**Pressure required for a target bulk modulus in ZrSiO4 (I4_1/amd)**

At which pressure does ZrSiO4 (I4_1/amd) have a bulk modulus of 222.6 GPa, within 4.0 GPa? This is determined with PBEsol calculations in VASP 6.6.1. Runs are possible only at 0, 5, 10 and 20 GPa.

The search begins at 5 GPa, with a result of 244.7 GPa. The value is above target. To find the direction, the next run is at 20 GPa: 309.7 GPa. A straight line through the last two runs reaches the target near -0.1 GPa. The nearest available setting, 0 GPa, gives 220.9 GPa. This is close enough to 222.6 GPa. The search is complete.